This section searches 10 crystals that contain niobium for one with a density of states near the Fermi level of 0.33 states/eV per atom, to within 0.03 states/eV per atom. Candidates are calculated one at a time with HSE06 in VASP 6.6.1. The table below lists the candidates together with their mean atomic mass, which is already known.

```
candidate          mean atomic mass (u)
Nb6AlGa (Pm-3)                     81.8
Ba2TiNbO6 (Fm-3m)                  51.1
NbAl3 (I4/mmm)                     43.5
NbPt (CsCl type)                  144.0
Nb6AlIn (Pm-3)                     87.4
NbCo2Ru (P4/mmm)                   78.0
Nb6AlSn (Pm-3)                     87.9
TaNbC2 (P-6m2)                     74.5
NbSi2 (I4/mmm)                     49.7
NbN (WC type)                      53.5
```

Earlier results for crystals that contain niobium indicate that a higher mean atomic mass mostly goes together with a higher density of states near the Fermi level. The choice of candidates was based on this.

1. Starting with NbN, the calculated density of states near the Fermi level is 0.03 states/eV per atom.
2. With the result too low, NbCo2Ru is chosen next for its higher mean atomic mass of 78.0 u. It gives 0.50 states/eV per atom.
3. A straight line through the last two results puts the target at a mean atomic mass of about 69.1 u. Of the remaining candidates, TaNbC2 comes nearest, with 74.5 u, and it gives 0.28 states/eV per atom.

Within the three runs that were made, no crystal reached the target. The remaining window for the mean atomic mass, bounded by 74.5 u below and 78.0 u above, follows from the results and from the rule that directed the search, and none of the untried candidates lies inside it. The nearest value obtained was that of TaNbC2, 0.28 states/eV per atom.